Among 12 crystals that contain oxygen, I am looking for one with a minimum direct gap of 3.403 eV, within 0.100 eV. I calculate the minimum direct gap one candidate at a time with r2SCAN in VASP. Before choosing, I collected the formation energy of each candidate from earlier calculations, as shown in the following table.

| candidate | structure | formation energy (eV/atom) |
|---|---|---|
| BaSrZrTiO6 | F-43m | -3.55 |
| BaSrZr2O6 | Pmm2 | -3.62 |
| Hf3GeO8 | P-4m2 | -3.22 |
| BaCaZr2O6 | Cmmm | -3.57 |
| CaTi2O5 | Cmcm | -3.33 |
| MgZn4O5 | I-4m2 | -1.90 |
| LiHf2AlO6 | P4/mmm | -2.61 |
| Sr3HfGeO7 | I4mm | -3.10 |
| ZnCdGe4O10 | Amm2 | -1.65 |
| InAgO2 | R-3m | -1.27 |
| Na2HgSiO4 | C222_1 | -1.99 |
| WSnO5 | C2 | -2.03 |

I used a trend from earlier results for crystals that contain oxygen. Those with a higher formation energy mostly have a smaller minimum direct gap.

1. I started with LiHf2AlO6. Its minimum direct gap comes out as 0.810 eV.
2. The value is too low. So the next pick is BaSrZr2O6, whose formation energy is lower, at -3.62 eV/atom. It gives 4.075 eV.
3. A straight line through the last two results puts the target at a formation energy of about -3.41 eV/atom. Of the remaining candidates, CaTi2O5 comes nearest (-3.33 eV/atom), and it gives 3.363 eV.

This crystal meets the target of 3.403 eV, and I stopped the search here.